Looking among 12 crystals of four elements for an effective hole mass of 0.39 mₑ within 0.07 mₑ. Effective hole mass is calculated for one candidate at a time, with AM05 in SIESTA 5.4.2. Earlier calculations give the minimum direct gap of each candidate:

```json
[
  {"candidate": "Ca3LaTa3O12", "structure": "R3m", "minimum direct gap (eV)": 3.1},
  {"candidate": "BaSr2Zr3O9", "structure": "P4/mmm", "minimum direct gap (eV)": 3.4},
  {"candidate": "Li2TiMoO6", "structure": "R3", "minimum direct gap (eV)": 3.1},
  {"candidate": "Li2TaNbO6", "structure": "R3", "minimum direct gap (eV)": 3.4},
  {"candidate": "MgZn3Te2Se2", "structure": "P3m1", "minimum direct gap (eV)": 0.8},
  {"candidate": "Li2TaSbO6", "structure": "R-3", "minimum direct gap (eV)": 3.1},
  {"candidate": "Li3Hg2SbO6", "structure": "C2/m", "minimum direct gap (eV)": 1.0},
  {"candidate": "BaSr2Ti3O9", "structure": "P-3m1", "minimum direct gap (eV)": 2.0},
  {"candidate": "Al2In3BP6", "structure": "Cm", "minimum direct gap (eV)": 0.6},
  {"candidate": "Mg4PNCl2", "structure": "I-4m2", "minimum direct gap (eV)": 1.7},
  {"candidate": "NaAl2AgTe4", "structure": "I-4", "minimum direct gap (eV)": 1.6},
  {"candidate": "MgCd3Te2Se2", "structure": "P3m1", "minimum direct gap (eV)": 0.6}
]
```

Among crystals of four elements, a larger minimum direct gap has mostly gone with a larger effective hole mass in earlier results. The choice follows this. Run 1 is Li2TaSbO6, with effective hole mass at 2.21 mₑ. The result is too high, so MgCd3Te2Se2 follows, its minimum direct gap smaller at 0.6 eV. Result 0.25 mₑ. Linear estimate from the last two results: minimum direct gap about 0.8 eV. Closest remaining is MgZn3Te2Se2, at 0.8 eV, giving 0.33 mₑ. It is within tolerance, so this is the crystal sought.